Target: a volume per atom of 24.37 Å³ ± 0.60 Å³, sought among 13 crystals of space group P-4m2. Each candidate is a separate PBE calculation in VASP.

The table below gives the known mean atomic mass for every candidate.

```
candidate,mean atomic mass (u)
Nb2SnSe,96
Al3BN2,20
Ge2Sn,88
HgCdSe2,118
Mg3ZrN2,32
Al2BiN,69
Ca3Si2N,32
Mg3Si2N,24
Be3Te2Se,60
ScSi5,31
Ga3InP4,56
AlB3P4,23
Be2CdS,41
```

Earlier results for crystals of space group P-4m2 show that those with a higher mean atomic mass mostly have a larger volume per atom, and this guided the choice of candidates.

A first calculation for ScSi5 returns 22.66 Å³. With the result too low, the next choice is Be2CdS, which has a higher mean atomic mass (41 u). The calculation gives 17.30 Å³. Contrary to the rule of thumb, Be2CdS ended up further from the target. Evidently mean atomic mass is not all that counts. The search goes on. With the result too low, the next choice is Al2BiN, which has a higher mean atomic mass (69 u). The calculation gives 19.21 Å³. As the result falls short of the target, the next candidate has a higher mean atomic mass. Nb2SnSe (96 u) yields 29.04 Å³. Taking the last two results as points on a straight line places the target at a mean atomic mass near 83 u. With 88 u, Ge2Sn is the nearest remaining candidate. It gives 24.40 Å³. This crystal meets the target within the tolerance, and the search finished after five runs.